Among 13 crystals of space group Ima2 that contain phosphorus, the one with a mean nearest-neighbour distance of 2.56 Å, within 0.02 Å, is sought. The mean nearest-neighbour distance is calculated with PBEsol in VASP for one candidate at a time.

For all candidates, the mean atomic mass is available in advance, as listed below.

```
candidate    mean atomic mass (u)
InBAsP                       57.9
Ga4AsP2N                     53.7
In2AsP                       83.9
SrTaP2I                      91.5
Al2PN                        24.7
GaInAsP                      72.6
SrTaP2Br                     82.1
SrTaP2Cl                     73.2
TaGeP2Cl                     70.2
AlGa2InAsP3                  56.1
Ga2AsP                       61.3
Al2AsP                       40.0
Ga2PN                        46.1
```

Earlier results for crystals of space group Ima2 that contain phosphorus show that those with a higher mean atomic mass mostly have a larger mean nearest-neighbour distance. This is used to guide the choice of candidates.

The search starts with SrTaP2Cl, which gives 2.50 Å.

The last result falls short of the target. A candidate with a higher mean atomic mass is therefore calculated: SrTaP2Br (82.1 u), which yields 2.57 Å.

This is within the tolerance around the target of 2.56 Å, so this crystal is the one sought. The search is ended after two runs.